**Matching a required maximum gap near the Fermi level within point defects in crystals that contain nitrogen**

The target is a maximum gap near the Fermi level of 0.93 eV, with a tolerance of 0.08 eV, among 10 point defects in crystals that contain nitrogen. Each candidate is calculated separately with LDA in VASP 6.6.1. Earlier calculations already provide the change in volume per atom of all candidates:

```
candidate  crystal structure                      defect  change in volume (%)
MgGeN2                Pna2_1                     6.25% C                 1.077
Sc3In2N5                Immm  Ti-doped, cell of 30 atoms                -0.981
Ge2SiN4                   Pm   C-doped, cell of 28 atoms                 1.246
Si5GeN8                   Pm   C-doped, cell of 42 atoms                 0.965
Mg2SiSnN4                I-4  Ge-doped, cell of 32 atoms                 1.251
InAlN2                  P3m1  Si-doped, cell of 36 atoms                -0.050
AlB5N6                    Cm   P-doped, cell of 48 atoms                 3.439
GaAlN2                  P3m1  Zn-doped, cell of 36 atoms                 0.210
SiGe5N8                  I-4                     12.5% O                 2.828
ScGaN2                  R-3m   O-doped, cell of 28 atoms                 0.012
```

The choice follows a trend seen in earlier results for point defects in crystals that contain nitrogen: those with a larger change in volume per atom mostly have a larger maximum gap near the Fermi level as well.

First up is P-doped AlB5N6. Its maximum gap near the Fermi level comes out at 3.90 eV.

The last result lies above the target. Going to a smaller change in volume per atom, the choice is Ti-doped Sc3In2N5 with -0.981 %, giving 0.80 eV.

Since the value falls short, a candidate with a larger change in volume per atom comes next. That is Si-doped InAlN2 (-0.050 %), which gives 0.94 eV.

This is close enough to 0.93 eV, and the search ends here after three runs.